This entry seeks a crystal with an electron affinity of 2.5 eV, within 0.1 eV, among 15 films with (100) faces. Each candidate is calculated in turn with PBE, using VASP 6.6.1.

Earlier calculations give the band gap of every candidate, as set out in the following table.

```
candidate             crystal structure                     film  band gap (eV)
Sr3Cd3Ge3Te8Se4(100)                  –  13 Å, Se at the surface          0.733
HfSnO4(100)                        C2/m                   15.8 Å          1.662
AlGa2SbAs2(100)                    Imm2                    4.2 Å          1.038
SiGe2(100)                       Pmn2_1          4.0 Å, H-capped          2.040
MgF2(100)                        rutile                    9.4 Å          6.369
LiLaTiO4(100)                    P4/nmm                    5.6 Å          1.869
CsClO3(100)                      Pmn2_1                   16.4 Å          5.219
SiO2(100)                      P4_32_12                    7.6 Å          5.458
CdPbTe2(100)                     Pmn2_1                    9.1 Å          0.840
Mg2SiSnN4(100)                      I-4                    4.7 Å          0.704
Li3PS4(100)                       I-42m                   11.2 Å          2.171
TaInS2O2(100)                      Cmmm                    6.8 Å          0.804
Zn4CdSe5(100)                     I-4m2                    6.2 Å          1.633
ZrHfO4(100)                        P2_1                   10.2 Å          3.518
Ge3Sn2(100)                        C2/m         12.5 Å, H-capped          0.207
```

Within films with (100) faces, earlier work shows that a smaller electron affinity is mostly found together with a larger band gap, and candidates are chosen accordingly.

ZrHfO4(100) is taken first. Its electron affinity is 3.7 eV.

The result exceeds the target. The next candidate is therefore SiO2(100), whose band gap is larger at 5.458 eV, and it yields 2.6 eV.

As the value meets the target of 2.5 eV within the tolerance, the search ends with this crystal.